This entry seeks the pressure at which ScGaN2 (P3m1) has a band gap of 3.87 eV. A deviation of 0.01 eV is accepted. The runs use GLLB-SC in GPAW. The crystal structures had been relaxed beforehand with PBEsol. Only the settings 0, 1.5, 3 and 6 GPa are available for runs.

At 0 GPa the result is 3.82 eV. The first setting tried was the outermost one available. The value it produced was too low. Only one direction is left open. The next run uses 3 GPa and returns 3.91 eV.

The last two runs define a straight line. It meets the target at about 1.7 GPa. At 1.5 GPa, the nearest setting, the value is 3.86 eV. The result at 1.5 GPa is 3.86 eV. This satisfies the target of 3.87 eV. The search took three runs.